The task is to find the biaxial strain in the (100) plane that gives Sr2ZrNbO6 (I4/m) a strain normal to the plane of -1.9 %, to within 0.2 %. The strain normal to the plane is calculated with PBE in VASP. Runs are possible at -2.4, -1.2, +1.2 and +2.4 % and at no other setting.

At -1.2 %, the calculation yields 1.0 %. The value so far is too high. It is known that a crystal that is stretched in a plane usually gets thinner across it. The next setting is therefore +2.4 %, on the side this points to. It gives -1.9 %. With this result the target is met within the tolerance. In total the search took two runs.